### Screening crystals of space group Cm by volume per atom

Among 14 crystals of space group Cm, one with a volume per atom of 14.14 Å³ is sought. The tolerance is 0.90 Å³. Candidates are calculated one after the other with PBEsol in VASP. Known values of the mean atomic mass for the candidates are these.

| candidate | mean atomic mass (u) |
|---|---|
| Zr2VWN4 | 59.16 |
| Si21GeSn2 | 37.49 |
| Al3Cu3Ru4 | 67.59 |
| Zn3CdHg4Te8 | 133.23 |
| Mg2ZnHgTe4 | 103.12 |
| Ba2Sn2Te3Se3 | 113.18 |
| ZrTa2Nb3N6 | 67.99 |
| CaMg2CdO4 | 33.14 |
| HfTiCN | 63.09 |
| Al2GaInSb2AsP | 73.49 |
| Sb4AsPS4 | 72.12 |
| Sn4Te3S5 | 84.83 |
| Pb7Te3Se3S | 150.16 |
| Al2GaN3 | 27.62 |

Earlier results for crystals of space group Cm show a trend. Those with a higher mean atomic mass mostly have a larger volume per atom. This guides the choice. The rule applies only to crystals of space group Cm.

Sb4AsPS4 is calculated first. Its volume per atom is 22.76 Å³.

The result is above the target. So a crystal with a lower mean atomic mass comes next: Si21GeSn2, at 37.49 u. It yields 21.14 Å³.

Too high. The next pick is Al2GaN3, whose mean atomic mass is lower, at 27.62 u. The result is 10.77 Å³.

The last two results define a straight line. It reaches the target at a mean atomic mass of roughly 30.83 u. CaMg2CdO4, at 33.14 u, is the nearest remaining crystal. It yields 14.28 Å³.

This crystal is the one sought. The search ends.